## Screening crystals of space group Pmn2_1 for a prescribed lattice parameter c

Among 11 crystals of space group Pmn2_1, one is to be found whose lattice parameter c equals 4.656 Å within a tolerance of 0.030 Å. The candidates are calculated one after another, with rigid-ion Morse in LAMMPS.

Below, each candidate is listed together with its known mean atomic mass.

```
candidate  mean atomic mass (u)
ZrSiO4                    30.55
MgZn3O4                   35.56
SnSiO4                    35.13
TiSiO4                    23.32
TiSnO4                    38.43
ZrSnO4                    45.66
BaSrZr2O6                 50.34
ZrGeO4                    37.98
GeSnO4                    42.56
TiGeO4                    30.75
SiGeO4                    27.45
```

For crystals of space group Pmn2_1, earlier results indicate that the lattice parameter c is mostly larger where the mean atomic mass is higher. This trend is used in choosing the next candidate.

The first candidate chosen is SiGeO4. Its lattice parameter c is calculated as 4.337 Å.

A value below the target calls for a crystal with a higher mean atomic mass. The choice falls on SnSiO4 (35.13 u), which yields 4.448 Å.

The linear estimate from the last two results is a mean atomic mass of about 49.52 u. Since BaSrZr2O6, at 50.34 u, is the closest candidate remaining, it is calculated next, giving 5.900 Å.

If the last two results are joined by a straight line, the target corresponds to a mean atomic mass of roughly 37.31 u. Among those not yet calculated, ZrGeO4 (37.98 u) is nearest, and the result is 4.610 Å.

Drawing a straight line through the two most recent results places the target near a mean atomic mass of 38.42 u. The candidate closest to this is TiSnO4 (38.43 u), which yields 4.656 Å.

Since the target of 4.656 Å is met within the tolerance, this crystal is taken as the answer.